The aim is to find the strain along [001] under uniaxial stress at which the density of TaO2F (P4/mmm) reaches 6.205 g/cm³, within 0.010 g/cm³. Calculations with PBE in VASP answer this. Each calculation must use one of the settings -3.6, -2.4, -1.2 and 0 %. Settings outside this list are not available.

Starting at −1.2 %, the calculation returns 6.273 g/cm³.

It is known that stretching a crystal usually lowers its density. With the current value too high, this fixes the side on which the next setting lies. The run at 0 % gave 6.203 g/cm³.

With this result, the target of 6.205 g/cm³ is met within the tolerance. The search is complete.